Among 12 films that contain sulfur, a crystal with an electron affinity of 3.39 eV, within 0.10 eV, is sought. Each electron affinity comes from an r2SCAN calculation in VASP 6.6.1, done one candidate after another.

From earlier calculations, the band gap is known for every candidate:

\begin{tabular}{lrrr}
\hline
candidate & crystal structure & film & band gap (eV) \\
\hline
Cd3Se2S(100) & I-4m2 & 8.6 Å & 1.83 \\
Hg3TeS2(11-20) & P3m1 & 8.8 Å & 0.98 \\
PbS(001) & rock salt & 14.9 Å & 1.09 \\
BaLi2GeS4(100) & I-42m & 16.7 Å & 2.53 \\
AlGaS3(001) & C2/m & 20.3 Å & 1.86 \\
Cd3TeSeS(100) & Imm2 & 6.5 Å & 1.62 \\
KCSN(010) & Pbcm & 13.1 Å & 4.65 \\
HgS(110) & zinc blende & 16.7 Å & 0.52 \\
CdPb4Te4S(11-20) & R3m & 6.6 Å & 0.48 \\
Zn5TeSe2S2(100) & Imm2 & 8.0 Å & 2.00 \\
RbYS2(11-20) & R-3m & 8.2 Å & 2.89 \\
KLuS2(11-20) & R-3m & 6.0 Å & 2.31 \\
\hline
\end{tabular}

In earlier results for films that contain sulfur, crystals with a larger band gap mostly show a smaller electron affinity, and the candidates are chosen accordingly.

Starting with Cd3Se2S(100), the electron affinity comes out as 4.21 eV.

RbYS2(11-20) follows, as its band gap of 2.89 eV is larger and the last result was too high. The result is 1.81 eV.

Drawing a straight line through the last two results points to a band gap of about 2.19 eV. KLuS2(11-20), with 2.31 eV, is nearest among those left and gives 2.17 eV.

Too low. Next comes AlGaS3(001), whose band gap is smaller at 1.86 eV, and it gives 4.93 eV.

From a linear estimate through the last two results, the target lies near a band gap of 2.11 eV. The closest remaining candidate is Zn5TeSe2S2(100), at 2.00 eV, giving 3.47 eV.

Here the result falls within the tolerance, identifying this crystal as the one looked for.